# Searching for a wanted effective electron mass across crystals of two elements

Which of these 9 crystals of two elements has an effective electron mass of 0.33 mₑ, to within 0.02 mₑ? To find out, we calculate the effective electron mass for one candidate at a time, using r2SCAN in GPAW 26.7.0. The atomic positions and cell shapes come from an earlier relaxation with PBE.

For each candidate, the band gap is already known from earlier calculations. The table that follows lists them.

\begin{tabular}{lrr}
\hline
candidate & structure & band gap (eV) \\
\hline
ZnSe & P6\_3mc & 1.7 \\
ZrO2 & I4\_1/amd & 4.5 \\
HfO2 & I4\_1/amd & 5.0 \\
Rb2Se & antifluorite & 2.2 \\
Rb2S & antifluorite & 2.3 \\
SnO2 & I4\_1/amd & 1.9 \\
TiO2 & I4\_1/amd & 2.5 \\
CdTe & wurtzite & 1.1 \\
Si7Ge3 & Cm & 0.6 \\
\hline
\end{tabular}

Among crystals of two elements, a larger band gap mostly goes together with a larger effective electron mass, as earlier results show. This gives us a useful hint for choosing the next candidate.

1. We begin the search with CdTe. The result is 0.09 mₑ.
2. Too low, so next comes Rb2S with a larger band gap of 2.3 eV, giving 0.36 mₑ.
3. The last two results define a straight line, and that line meets the target at a band gap of about 2.2 eV. Of the remaining candidates, Rb2Se, with 2.2 eV, is the best match. It gives 0.33 mₑ.

This lies close enough to 0.33 mₑ, so the search ends with this crystal after three runs.